For GeO2 (rutile), we seek the biaxial strain in the (001) plane at which the elastic constant C44 comes to 145.9 GPa within 0.5 GPa, using PBEsol calculations in Quantum ESPRESSO. Calculations are available only at -0.5, 0, +0.5 and +1 %, so the answer must be chosen from these settings.

At 0 %, the starting point, the result is 142.6 GPa.

The result lies below the target, but one run cannot tell which way the setting should move. A run at +0.5 % gives 139.2 GPa.

A linear estimate from the last two results puts the target at about −0.49 %, so the run is made at −0.5 %, the closest setting available, and gives 146.1 GPa.

The result is within the tolerance, which ends the search after three runs.